At what strain along [111] under uniaxial stress does the density of SrSnO3 (cubic perovskite) reach 6.364 g/cm³, to within 0.006 g/cm³? This question is addressed here by calculations with PBEsol in Quantum ESPRESSO. The set of settings at which calculations were possible is limited to -2, -1, 0, +1 and +2 %.

Calculated at -1 %, the value is 6.331 g/cm³.

The value obtained so far is too low. Since stretching a crystal usually lowers its density, the next run uses -2 %, which gives 6.360 g/cm³.

This lies within the tolerance around the target of 6.364 g/cm³, and the search ends after two runs.